The question considered here is which biaxial strain in the (010) plane gives TaW6 (Fmmm) an in-plane stress of 8.883 GPa, to within 1.000 GPa. It is answered with PBE calculations carried out in Quantum ESPRESSO. The set of settings at which calculations were possible is limited to -2, -1, +1 and +2 %.

Calculated at +1 %, the value is 4.675 GPa. At this stage the result is too low. It is known that more stretching needs more tensile stress, and the search therefore moves to +2 %. This setting gives 8.877 GPa. With this result inside the tolerance, the search is complete after two runs.